The task is to find the biaxial strain in the (10-10) plane that gives SiO2 (P6_322) a volume per atom of 15.4 Å³, to within 0.1 Å³. The volume per atom is calculated with SevenNet-0+D3(BJ) in SevenNet 0.13.0. Runs are possible at -1.2, 0, +1.2 and +2.4 % and at no other setting.

At 0 %, the calculation yields 15.7 Å³.

The value so far is too high. It is known that stretching a crystal usually gives it more volume. The next setting is therefore −1.2 %, on the side this points to. It gives 15.4 Å³.

This value is close enough to the target of 15.4 Å³. No further run is needed.